We look for the share of Sb replaced by P that brings the maximum zone-centre vibration frequency of GaSb (zinc blende) to 320.50 cm⁻¹, allowing a deviation of 5.00 cm⁻¹. Each run uses PBEsol in VASP. Keep in mind that the crystal can be computed at 0, 25, 50, 75 and 100 % only.

The first run, at 75 %, gives 335.31 cm⁻¹.

Since the result is too high and one point alone does not give a direction, a second run follows at 25 %. The result is 306.57 cm⁻¹.

The linear estimate from the last two runs is about 49 %. The closest setting we can use is 50 %, and there the result is 322.04 cm⁻¹.

That result is close enough to 320.50 cm⁻¹, and the search stops after three runs.